Finding the share of As replaced by P that gives Ca3AsN (Pnma) a chosen formation energy

For Ca3AsN (Pnma), we search for the share of As replaced by P that brings the formation energy to -1.1772 eV/atom, allowing a deviation of 0.0020 eV/atom. All runs use PBEsol in Quantum ESPRESSO. Only the following settings are available for runs: 0, 25, 50, 75 and 100 %.

A first calculation at 25 % yields -1.1664 eV/atom. The first value lies above the target. To learn which way to move, we add a run at 50 %, giving -1.1567 eV/atom. That step led away from the target, so we go to the other side, to 0 %, and find -1.1775 eV/atom. Since this is within the tolerance, the search is finished after three runs. If we interpolate between the runs, we find that -1.1772 eV/atom itself would be reached near 0.7 %.